For 13 crystals of space group I-4m2, the transverse speed of sound is calculated with PET-OMat-S+D3(BJ) in UPET, candidate by candidate, until one reaches 3.8 km/s within 0.1 km/s. Earlier calculations provide the mean nearest-neighbour distance for the candidates as follows.

\begin{tabular}{lr}
\hline
candidate & mean nearest-neighbour distance (Å) \\
\hline
Mg5TeSe4 & 2.59 \\
In2CuAsTe2 & 2.61 \\
Al5As2P3 & 2.39 \\
MgCd4TeS4 & 2.55 \\
Al2InSbAs2 & 2.54 \\
Al6GaAs7 & 2.45 \\
Zn3TeSe2 & 2.49 \\
Al2InAsP2 & 2.42 \\
Cd5TeSe4 & 2.67 \\
Al2InAs2P & 2.45 \\
ZnHg2Te3 & 2.74 \\
GaIn2As3 & 2.57 \\
Zn2CdTe2Se & 2.60 \\
\hline
\end{tabular}

Among crystals of space group I-4m2, a larger mean nearest-neighbour distance mostly goes with a lower transverse speed of sound, according to earlier results. This guides the choice of candidates.

1. The search starts with Al2InSbAs2, which gives 2.6 km/s.
2. With the value too low, Al5As2P3 follows, with a smaller mean nearest-neighbour distance of 2.39 Å. It yields 3.8 km/s.

This crystal is the one that was looked for, and the search ends after two runs.